The goal is a volume per atom of 32.695 Å³ for GaIn3Te4 (P3m1), within 0.060 Å³, by adjusting the biaxial strain in the (0001) plane. The runs below were done with LDA in CP2K 2026.2. Runs can be set up at -1, 0, +1 and +2 %, but not at any setting other than these.

A first run at +1 % comes out at 33.561 Å³. So far the result is too high, and because stretching a crystal usually gives it more volume, the search moves to −1 %. That run gives 32.717 Å³. That counts as a match for the target, and the search is finished after two runs.